Which of 9 crystals of space group Cm that contain phosphorus has a density of 8.80 g/cm³, within 0.20 g/cm³? We calculated the density for one candidate at a time with SevenNet-0 in SevenNet 0.13.0. The table lists the known mean atomic mass of every candidate.

| candidate | mean atomic mass (u) |
|---|---|
| Al3Ga2As2P3 | 46 |
| TaNbAs2P2 | 81 |
| WMo4As3P2 | 85 |
| Ga6SbAsP4 | 62 |
| Ga3As2P | 65 |
| Ga2In2As3P | 78 |
| Al12SbAs2P9 | 36 |
| Be4SiGe3As4P4 | 44 |
| AlIn3As2P2 | 73 |

The choice is guided by earlier results for crystals of space group Cm that contain phosphorus: in these, a higher mean atomic mass usually comes with a higher density.

First up is Al12SbAs2P9: its density comes out at 2.78 g/cm³. The result is below the target, so we moved to WMo4As3P2, whose mean atomic mass is higher at 85 u. It gives 8.88 g/cm³. So this is the one, and the search is complete after two runs.